# Target density within crystals that contain oxygen

Using SevenNet-0 in SevenNet, candidates from 16 crystals that contain oxygen are calculated one after another until one has a density of 7.11 g/cm³, within 0.20 g/cm³. The candidates and their known mean atomic masses:

```
candidate          structure  mean atomic mass (u)
CaNb2Pb3O9             P-3m1                    66
Zr2TiO6                P-3m1                    36
GePbO4                  Cmmm                    57
Na6BiSbO8                 P2                    37
Nb2VSbO10                 Pm                    37
Hf2TiSiO8               Cmm2                    47
MgZnCd2O4               P3m1                    47
Pb2Sb2O7               Fd-3m                    70
ScInO3                  P2/m                    42
VInO4                   P2/c                    38
Mg2SnO4                 Pbam                    33
Zr2TiNbO8                I-4                    38
GeSnO3      cubic perovskite                    48
Ca3SnO                 Pm-3m                    51
CaZrO3      cubic perovskite                    36
HfSiO4                 P-3m1                    45
```

Guide for crystals that contain oxygen, from earlier results: a higher mean atomic mass mostly comes with a higher density.

The search starts with HfSiO4, which gives 3.31 g/cm³. The result falls short, so the search moves to a higher mean atomic mass: Pb2Sb2O7 (70 u) yields 8.00 g/cm³. A linear estimate gives a mean atomic mass of about 65 u. The closest remaining candidate is CaNb2Pb3O9, at 66 u, with 7.11 g/cm³. The match to 7.11 g/cm³ identifies this crystal as the one sought. Three runs were made in all.